For ZnCdO2 (P3m1), where does the mean nearest-neighbour distance hit 1.934 Å, to within 0.004 Å, as we vary the pressure? We find out with PBEsol in VASP. What we have to work with is a fixed set of settings, namely 0, 5, 10 and 20 GPa.

The first run is at 10 GPa, and it comes out at 1.973 Å.

What we have so far is too high. Physics helps here: pressure usually brings the atoms closer together. Following that, the next setting is 20 GPa, and it gives 1.934 Å.

That result is within the tolerance, and the search ends.